### Band gap of MgSnO2 (P4mm) as a function of pressure

We look for the pressure that gives MgSnO2 (P4mm) a band gap of 0.9 eV, to within 0.1 eV. Each run is an LDA (VWN) calculation in FLEUR. Structure relaxation was done separately, with PBE+D3(BJ). Each run must use one of the listed settings. These are 0, 2, 4 and 6 GPa.

We start at 0 GPa. The result is 1.5 eV.

The first run used the setting at one end of the range. Its result was too high. Only settings on one side remain, so 4 GPa comes next. It gives 0.9 eV. It meets the tolerance. In total the search took two runs.